The change in volume per atom of HfTiO4 (R-3m) is to be brought to -6.2 %, within 0.2 %, by adjusting the pressure. All runs use PBEsol in VASP. Results can be obtained at 5, 10, 15 and 20 GPa. Intermediate or additional settings are not available.

At 15 GPa, the initial calculation yields -4.9 %. Being too high, the result calls for a second run to establish the direction. At 20 GPa, the value is -6.3 %. The target is thereby reached within the tolerance, which ends the search after a total of two runs.